### Density of Zn2SeS (Pmn2_1) as a function of biaxial strain in the (010) plane

At which biaxial strain in the (010) plane does the density of Zn2SeS (Pmn2_1) reach 4.743 g/cm³, within 0.007 g/cm³? Calculations with r2SCAN in GPAW 26.7.0 answer this. Values are available at -0.8, 0, +0.8 and +1.6 %. Other settings have no entries.

We start at 0 %. This gives 4.792 g/cm³. So far the result is too high. We know that stretching a crystal usually lowers its density. This points to +0.8 %, which gives 4.746 g/cm³. The target is met within the tolerance. The search ends after two runs.